Solution: choosing one of the crystals of the CdI2 type by its elastic constant C11

Question: which of these 13 crystals of the CdI2 type reaches an elastic constant C11 of 63.2 GPa, within 5.0 GPa? I answer it by calculating candidates one by one with rVV10 in the unnamed plane-wave code. From earlier calculations, the candidates have the following mean nearest-neighbour distances.

```json
[
  {"candidate": "PtSe2", "mean nearest-neighbour distance (Å)": 2.57},
  {"candidate": "MnCl2", "mean nearest-neighbour distance (Å)": 2.56},
  {"candidate": "SiO2", "mean nearest-neighbour distance (Å)": 1.81},
  {"candidate": "VCl2", "mean nearest-neighbour distance (Å)": 2.50},
  {"candidate": "SiS2", "mean nearest-neighbour distance (Å)": 2.34},
  {"candidate": "CoCl2", "mean nearest-neighbour distance (Å)": 2.45},
  {"candidate": "ZrTe2", "mean nearest-neighbour distance (Å)": 2.94},
  {"candidate": "PtS2", "mean nearest-neighbour distance (Å)": 2.43},
  {"candidate": "SiSe2", "mean nearest-neighbour distance (Å)": 2.51},
  {"candidate": "HfSe2", "mean nearest-neighbour distance (Å)": 2.71},
  {"candidate": "TaSe2", "mean nearest-neighbour distance (Å)": 2.63},
  {"candidate": "SnSe2", "mean nearest-neighbour distance (Å)": 2.78},
  {"candidate": "GeSe2", "mean nearest-neighbour distance (Å)": 2.64}
]
```

Earlier results for crystals of the CdI2 type show that those with a larger mean nearest-neighbour distance mostly have a lower elastic constant C11. I use this to choose the next candidate.

I start with CoCl2, whose elastic constant C11 comes out as 71.4 GPa.

To bring the value down I need a larger mean nearest-neighbour distance, so I calculate VCl2 (2.50 Å) and find 83.3 GPa.

With VCl2 I went further from the target, contrary to the rule of thumb. The mean nearest-neighbour distance alone does not decide the matter, and I go on. To bring the value down I need a larger mean nearest-neighbour distance, so I calculate MnCl2 (2.56 Å) and find 65.7 GPa.

This crystal is the answer, and I need no further candidates.